Search over biaxial strain in the (001) plane for a wanted Fermi velocity of CoPd (Pmma)

Using GPAW with LDA, the search determines the biaxial strain in the (001) plane at which the Fermi velocity of CoPd (Pmma) equals 2.88 ×10⁵ m/s, within a tolerance of 0.02 ×10⁵ m/s. Calculations are limited to a fixed set of settings, namely -3, -1.5, 0, +1.5 and +3 %.

The first run, at +3 %, gives 2.48 ×10⁵ m/s. With the starting setting at the edge of what is available and its result below the target, the search can only proceed in one direction. It moves to 0 %, where the calculation returns 2.67 ×10⁵ m/s. The linear estimate from the last two runs is about −3.3 %. Taking the nearest available setting, −3 %, the calculation gives 2.87 ×10⁵ m/s. This meets the target within the allowed tolerance, and the search ends with three runs in total.

Each run mentioned above appears in the table below, listed in the order of execution.

\begin{tabular}{lr}
\hline
strain (\%) & mean Fermi velocity (×10⁵ m/s) \\
\hline
3 & 2.48 \\
0 & 2.67 \\
-3 & 2.87 \\
\hline
\end{tabular}